Finding the pressure that gives HfTiO4 (P2_12_12) a target volume per atom

Goal: the pressure at which HfTiO4 (P2_12_12) has a volume per atom of 10.65 Å³, within 0.03 Å³. Calculations with PBEsol in the unnamed plane-wave code. Runs are possible only at -2, -1, 0, 0.3, 0.7, 3, 5, 7.5 and 10 GPa.

Start at -2 GPa, giving 11.26 Å³.

The result so far is too high, and pressure lowers the volume per atom. 0.3 GPa is therefore next and gives 11.13 Å³.

By a linear estimate the target lies at about 8.79 GPa. Next run at 10 GPa, the nearest setting: 10.66 Å³.

This lies within tolerance. No further runs are needed.